At which biaxial strain in the (001) plane does the minimum direct gap of Zr3Hf2O10 (I4/mmm) come to 3.321 eV, within 0.030 eV? Calculations with PBE in Quantum ESPRESSO give the answer. Keep in mind that runs exist for 0, +1, +2 and +3 % only.

At 0 %, the first run gives 3.520 eV. The first run was made at an extreme setting, and the result was above the target. Only one side of the range is left to try. With +2 % the value is 3.130 eV. The last two runs, joined by a straight line, point to about +1.0 %. The nearest available setting is +1 %. It gives 3.322 eV. This is within the tolerance, so the search stops here.